## Selecting from crystals of space group P-6m2 that contain silver by density of states near the Fermi level

Which of 10 crystals of space group P-6m2 that contain silver has a density of states near the Fermi level of 0.366 states/eV per atom, within 0.040 states/eV per atom? The density of states near the Fermi level is calculated with r2SCAN in the unnamed code, one candidate at a time.

Each candidate's mean nearest-neighbour distance is known from earlier calculations and appears in the following table.

\begin{tabular}{lr}
\hline
candidate & mean nearest-neighbour distance (Å) \\
\hline
Ca6InAg & 3.474 \\
In2Ni3Ag & 2.584 \\
InAg6Sn & 2.942 \\
TiGa2Ag & 2.768 \\
Y6ZnAg & 3.260 \\
InCuAg2 & 2.757 \\
AgPd2Sn & 2.699 \\
Ag6RhIr & 2.825 \\
Al3Ag & 2.828 \\
LiY6Ag & 3.340 \\
\hline
\end{tabular}

Earlier results for crystals of space group P-6m2 that contain silver link mean nearest-neighbour distance and density of states near the Fermi level: where the mean nearest-neighbour distance is larger, the density of states near the Fermi level is mostly higher. This rule guides the search.

The first candidate is TiGa2Ag, and its density of states near the Fermi level comes out as 0.517 states/eV per atom. Too high, so the search moves to a smaller mean nearest-neighbour distance. AgPd2Sn, at 2.699 Å, gives 0.334 states/eV per atom. This crystal meets the target within the tolerance, which ends the search.